**Setting the pressure to reach a chosen band gap in BaCaHf2O6 (P4/mmm)**

The task is to set the pressure so that the band gap of BaCaHf2O6 (P4/mmm) is 4.30 eV, give or take 0.01 eV. We use r2SCAN calculations in the unnamed code. The runs are limited to 0, 3, 6 and 9 GPa.

The first result, at 0 GPa, is 4.24 eV.

The search started at one end of the range, and the result was too low. That leaves only the settings on one side. I chose 3 GPa for the next run. The result was 4.27 eV.

From the last two runs, a straight line puts the target near 6.0 GPa. We use 6 GPa, which is nearest. This gives 4.30 eV.

This result is within the tolerance. The search took three runs in total.